The task is to find, among 13 crystals of three elements, one whose maximum atomic spin moment is 1.40 μB, within 0.20 μB. I calculate candidates one by one with PBE+U in VASP.

The volume per atom of each candidate is known from earlier calculations and appears in the table below.

```json
[
  {"candidate": "Zr2MnO5 (Cmcm)", "volume per atom (Å³)": 14.3},
  {"candidate": "K3Ni2F9 (P6_3/mmc)", "volume per atom (Å³)": 15.2},
  {"candidate": "Eu6Pd6P17 (I-43m)", "volume per atom (Å³)": 20.1},
  {"candidate": "Eu3Sb2As2 (Fdd2)", "volume per atom (Å³)": 31.2},
  {"candidate": "Ni7BiO12 (Cm)", "volume per atom (Å³)": 9.9},
  {"candidate": "Gd3Ga9Pt2 (Immm)", "volume per atom (Å³)": 19.1},
  {"candidate": "EuAl9Pt (P6_3/mmc)", "volume per atom (Å³)": 18.9},
  {"candidate": "Mn3AgF10 (Fddd)", "volume per atom (Å³)": 14.6},
  {"candidate": "NaCr3O6 (Cc)", "volume per atom (Å³)": 13.0},
  {"candidate": "Cr3AsF12 (Im-3m)", "volume per atom (Å³)": 15.3},
  {"candidate": "GdPt3Si (P4/nmm)", "volume per atom (Å³)": 18.9},
  {"candidate": "Ni3SbF12 (Im-3m)", "volume per atom (Å³)": 15.2},
  {"candidate": "Ba4VO6 (R-3c)", "volume per atom (Å³)": 17.6}
]
```

The choice follows a trend from earlier results for crystals of three elements: a larger volume per atom mostly comes with a larger maximum atomic spin moment.

I start with Eu3Sb2As2, which gives 6.73 μB.

Since the result lies above the target, I pick Gd3Ga9Pt2, whose volume per atom is smaller at 19.1 Å³. It gives 6.93 μB.

The value for Gd3Ga9Pt2 moves away from the target, which shows that the volume per atom is not the whole story. Since the result lies above the target, I pick Ni7BiO12, whose volume per atom is smaller at 9.9 Å³. It gives 1.45 μB.

It falls within the tolerance, so this crystal is the one, found after three runs.